The aim here is to find the share of Co replaced by Ni at which the Grüneisen parameter of CoSi2 (fluorite) reaches 1.69, to within 0.03. This was done with calculations using PET-OMAD-S in UPET. For this part of the report, the only settings that could be modelled were 0, 25, 50, 75 and 100 %.

The first run, at 100 %, gives 1.94. The first run used the setting at one end of the available range, and the value it gave was too high. This meant that only the settings on one side of it were left to try, so the next run used 50 %, which gave 1.70. This is close enough to 1.69 to meet the tolerance, and so the search ended.